The task: find the biaxial strain in the (001) plane at which HfTiW2O8 (Cmm2) has a density of states near the Fermi level of 0.411 states/eV per atom, to within 0.006 states/eV per atom. We compute with r2SCAN in VASP 6.6.1. Before these calculations, PBE relaxes the crystal structures. Only -1.5, -0.75, 0, +0.75 and +1.5 % are available as settings for the runs.

At 0 %, the first calculation yields 0.398 states/eV per atom.

The result lies below the target. To find the direction, we run at −1.5 %, which yields 0.454 states/eV per atom.

The runs at −1.5 % and 0 % bracket the target. We try −0.75 % in between and obtain 0.426 states/eV per atom.

The search ends without a match. Settings −0.75 % and 0 % lie next to each other and enclose the target 0.411 states/eV per atom, yet both miss the tolerance. We report 0 % as the closest, at 0.398 states/eV per atom, and estimate by linear interpolation that the target corresponds to about −0.35 %.